### Tuning Al4GaSbAs4 (R3m) to a chosen volume per atom by varying the biaxial strain in the (0001) plane

Our aim is a volume per atom of 24.250 Å³ for Al4GaSbAs4 (R3m), within 0.020 Å³. The setting to vary is the biaxial strain in the (0001) plane, and each run is a CHGNet 0.3.0 calculation in the chgnet package. Runs can be done at -2.4, -1.6, -0.8 and 0 %, but not at any setting in between or beyond.

A first calculation at 0 % yields 24.669 Å³. The current result is too high. Given that stretching a crystal usually gives it more volume, the setting -0.8 % is the sensible next step, and it yields 24.539 Å³. A linear estimate from the last two runs points to about -2.58 %. We use -2.4 %, the nearest setting we can run, and obtain 24.239 Å³. That is close enough to the target of 24.250 Å³, so the search ends after three runs.